Searching crystals of space group Pnma for a given effective hole mass

Among 11 crystals of space group Pnma, I looked for one with an effective hole mass of 0.44 mₑ, within 0.05 mₑ, calculating one at a time with rev-vdW-DF2 in VASP.

I have listed the minimum direct gap for every candidate below, as known from earlier calculations.

```
candidate  minimum direct gap (eV)
GeO                          1.656
P2S3                         0.888
Sb2S3                        1.222
AsSI                         1.487
Sb2Se3                       0.788
SnCl2                        3.300
MoO3                         2.632
AsPO4                        4.743
Y2Se3                        0.345
MoS3                         0.934
MgGeO2                       1.328
```

The guide here was a trend from earlier results for crystals of space group Pnma, in which a larger minimum direct gap mostly comes with a larger effective hole mass.

1. The first candidate was P2S3, and its effective hole mass came out as 0.64 mₑ.
2. Too high, so I picked Sb2Se3, whose minimum direct gap of 0.788 eV is smaller. Its result was 0.44 mₑ.

That matches the target of 0.44 mₑ, so the search among the crystals ended here after two runs.